At which biaxial strain in the (001) plane does the volume per atom of Y2AlGa2InN6 (P1) reach 13.46 Å³, within 0.02 Å³? Calculations with PET-MAD-S 1.6+D3(BJ) in UPET answer this. Only the settings -0.8, 0, +0.8 and +1.6 % are available for runs.

The search starts at 0 % with a result of 13.60 Å³.

The current value is too high. Since stretching a crystal usually gives it more volume, the next run uses -0.8 %, which gives 13.47 Å³. This is within the tolerance, so the search ends.